Finding the thickness of a film with (11-20) faces at which LiAlS2 (R3m) reaches a target ionisation energy

The question is at what thickness of a film with (11-20) faces the ionisation energy of LiAlS2 (R3m) equals 5.958 eV, give or take 0.020 eV. Each run is a PBE calculation in VASP 6.6.1. Only a fixed set of settings can be run here: 3.8, 5.7, 7.6 and 9.5 Å.

We start at 7.6 Å and get 6.102 eV.

The value is above the target. To see which way the setting acts, we try 9.5 Å and get 5.945 eV.

That is within the tolerance, so the search stops here.